For W3MoB8 (P3m1), we seek the strain along [0001] under uniaxial stress that brings the transverse strain to 0.207 %, allowing a deviation of 0.040 %. The values come from MACE calculations with MACE-MPA-0. Calculations are available at -1.6, -0.8, +0.8 and +1.6 % and at no other settings.

The search opens with a run at +1.6 %, which gives −0.428 %. With the current result too low, the next step follows from the fact that a crystal that is stretched in one direction usually shrinks across it. That step is −0.8 %, and its value is 0.217 %. With this result inside the tolerance, the search stops here, having taken two runs.